I looked for the biaxial strain in the (0001) plane that brings the density of Cd2TeSe (R3m) to 5.70 g/cm³, within 0.01 g/cm³, using PET-MAD-S 1.6+D3(BJ) in UPET and trying one setting after another. The settings open to us are -2, -1, 0, +1 and +2 %, and no other values can be run.

My starting point was +1 %, and the result there was 5.64 g/cm³.

The value so far was too low, and since stretching a crystal usually lowers its density, the next setting had to lie on the side that corrects this. I chose 0 %, which gave 5.70 g/cm³. Since this lies within the tolerance, the search was complete after two runs.